For Ga6PN5 (Cm), find the share of Ga replaced by Al that gives an estimated Vickers hardness of 11.56 GPa, within 0.09 GPa. Method SevenNet-l3i5, program SevenNet. Runs are possible only at 0, 33.3, 50, 83.3 and 100 %.

Beginning at 33.3 %: 10.48 GPa. Below target, direction unknown. Second run at 0 %: 10.12 GPa. Wrong direction. Next 50 %, on the other side: 10.79 GPa. Right direction, not far enough. Next 83.3 %: 11.50 GPa. 83.3 % meets the target: 11.50 GPa, against 11.56 GPa, after four runs.